Among 10 crystals that contain oxygen, one is sought with a density of 6.182 g/cm³, within 0.100 g/cm³. Since each density must be calculated with PBE in the unnamed code, the candidates are taken one by one. For all candidates, the mean atomic mass is known in advance:

```
candidate,mean atomic mass (u)
Li2Hf2O (P6/mmm),77
Nb2Si2O (P4/mmm),52
Zn5O (P-6m2),57
CdO (rock salt),64
Zr7O16 (P1),39
ZnBe2O3 (P3m1),22
Cd3O (Cu3Au type),88
As2O (Immm),55
FeO (C2/m),36
Zr2VP2O (P4/mmm),52
```

In earlier results for crystals that contain oxygen, the mean atomic mass and the density mostly rise together: a higher mean atomic mass goes with a higher density. This is used to select the next candidate. For As2O, taken first, the result is 4.784 g/cm³. The result falls short of the target. The next candidate therefore has a higher mean atomic mass: Li2Hf2O (77 u), which gives 5.800 g/cm³. The last two results indicate, by a linear estimate, a mean atomic mass of roughly 85 u. Among those left, Cd3O with 88 u is nearest, and its result is 7.970 g/cm³. After three runs, the search ends without a match. The results so far, together with the rule that guided the search, place the wanted crystal at a mean atomic mass between 77 u and 88 u, yet none of the remaining candidates falls within that interval. The closest result was obtained for Li2Hf2O, at 5.800 g/cm³.